### Searching among films with (11-20) faces for a set value of ionisation energy

The goal is to find, among 10 films with (11-20) faces, a crystal with an ionisation energy of 5.55 eV. A deviation of 0.03 eV is accepted. The ionisation energy of each candidate is computed separately with PBE+D3 in VASP. The atomic positions and cell shapes were taken from a prior PBE relaxation.

The candidates and their band gaps, known from earlier calculations, are shown in the table below.

| candidate | crystal structure | film | band gap (eV) |
|---|---|---|---|
| Al3As2P(11-20) | P3m1 | 6.0 Å | 0.36 |
| MgCdSe2(11-20) | P3m1 | 8.6 Å | 2.06 |
| MgCdTe2(11-20) | R3m | 11.6 Å | 1.72 |
| Si2GeC(11-20) | R3m | 3.6 Å | 0.88 |
| Si3SnC4(11-20) | P3m1 | 8.1 Å | 0.29 |
| Al2AsP(11-20) | R3m | 7.9 Å | 1.28 |
| Al2BiAs(11-20) | P3m1 | 8.6 Å | 1.02 |
| AlGa2As3(11-20) | P3m1 | 10.2 Å | 0.83 |
| InAlN2(11-20) | P3m1 | 5.0 Å | 0.67 |
| CaGaGeH(11-20) | P3m1 | 10.4 Å | 0.53 |

Earlier results for films with (11-20) faces show that those with a larger band gap mostly have a higher ionisation energy. This trend guides the choice of candidates.

1. The search begins with InAlN2(11-20), which gives an ionisation energy of 5.10 eV.
2. The value is below the target. The next candidate needs a larger band gap. Al2AsP(11-20) has 1.28 eV and gives 5.54 eV.

This matches the target of 5.55 eV within the tolerance. It is the crystal that was sought.